Which of 10 crystals of space group P-42m has a linear thermal expansion coefficient at 300 K of 28.17 ×10⁻⁶/K, within 0.09 ×10⁻⁶/K? We calculate the linear thermal expansion coefficient at 300 K with PBEsol in VASP, one candidate at a time.

Earlier calculations give us a starting point: the Debye temperature of each candidate, shown in the table below.

| candidate | elastic Debye temperature (K) |
|---|---|
| Al2GaInP4 | 417.17 |
| Al2GaInN4 | 616.76 |
| AlGaIn2As4 | 284.65 |
| Ga4SbAs2P | 323.86 |
| AlGaIn2Sb4 | 220.84 |
| In4SbAs2P | 231.00 |
| Al4SbAs2P | 371.92 |
| Li2HgI4 | 105.01 |
| AlGa2InAs4 | 310.22 |
| AlGaIn2N4 | 498.94 |

When choosing among crystals of space group P-42m, it helps that a higher Debye temperature has mostly gone with a smaller linear thermal expansion coefficient at 300 K in earlier results for such crystals. We let this guide the search.

We begin with AlGaIn2As4, which gives 4.50 ×10⁻⁶/K. We are too low, which points to a crystal with a lower Debye temperature. With 105.01 K, Li2HgI4 fits, and it gives 28.12 ×10⁻⁶/K. This is the crystal we were looking for.